# Finding the biaxial strain in the (001) plane that gives Ti2Ta2Nb2C3 (C2/m) a chosen density of states near the Fermi level

Task: find the biaxial strain in the (001) plane that gives Ti2Ta2Nb2C3 (C2/m) a density of states near the Fermi level of 0.44 states/eV per atom, within 0.01 states/eV per atom. The answer comes from PBEsol calculations done in VASP 6.6.1. The available settings are -0.75, 0, +0.75 and +1.5 %, and no others can be run.

The first setting is 0 %, and it gives 0.47 states/eV per atom.

The result is too high, but a single run does not show the direction. The next run, at −0.75 %, gives 0.44 states/eV per atom. That lies within the tolerance around the target of 0.44 states/eV per atom. The search stops here.